Finding the right pressure for a chosen minimum direct gap in BaSe (rock salt)

The goal is a minimum direct gap of 3.18 eV for BaSe (rock salt), give or take 0.01 eV. The question is what pressure gets there. We use G0W0@PBE calculations in VASP to find out. A separate method, PBEsol, was used earlier to relax the crystal structures. Runs were possible at a fixed set of settings only. These were 0, 1, 2 and 4 GPa.

At 1 GPa, the calculation gives 3.25 eV.

The result is above the target. We need a second point to learn the direction. At 4 GPa, we get 3.04 eV.

A linear estimate from the last two results points to about 2.0 GPa. We run the closest setting, 2 GPa, and get 3.18 eV.

The target is reached, and the search ends after three runs.

The table below lists every run described above, in the order they were made.

| pressure (GPa) | minimum direct gap (eV) |
|---|---|
| 1 | 3.25 |
| 4 | 3.04 |
| 2 | 3.18 |